## Tuning the surface energy of InN (zinc blende) by thickness of a film with (110) faces

The target is a surface energy of 1.225 J/m² for InN (zinc blende), with a tolerance of 0.010 J/m². The setting varied is the thickness of a film with (110) faces. Each run uses PBEsol in VASP 6.6.1. Runs were possible only at the settings 3.5, 7.1, 10.6 and 14.1 Å.

Run one is at 7.1 Å, with a result of 1.438 J/m². The value exceeds the target. A second run at 10.6 Å is needed to find the direction. It yields 1.452 J/m². The change made things worse. We therefore go to the other side, at 3.5 Å. It gives 1.221 J/m². The result is within the tolerance. No further runs are needed.